This example searches among 9 crystals of space group Cm. The goal is an effective hole mass of 0.61 mₑ, within 0.02 mₑ. Each run calculates one candidate with PBEsol in SIESTA. The atomic positions and cells had already been relaxed with r2SCAN.

From earlier calculations, each candidate has a known minimum direct gap. The table gives them.

\begin{tabular}{lr}
\hline
candidate & minimum direct gap (eV) \\
\hline
GaB3P4 & 0.76 \\
TaNbAl2O8 & 3.81 \\
GaAl3N4 & 3.59 \\
Al3BN4 & 3.51 \\
Al3InN4 & 2.56 \\
Sc2Al3InN6 & 1.98 \\
YSc4GaN6 & 0.36 \\
AlGa2As2P & 1.39 \\
AlGa3InN5 & 1.28 \\
\hline
\end{tabular}

Among crystals of space group Cm, a larger minimum direct gap mostly goes with a larger effective hole mass. This is known from earlier results, and it guides our choice.

Start with AlGa2As2P. Its effective hole mass is 0.18 mₑ.

The result lies below the target. So we turn to Al3InN4, which has a larger minimum direct gap of 2.56 eV. Its value is 0.61 mₑ.

This matches the target of 0.61 mₑ, so this crystal is the answer.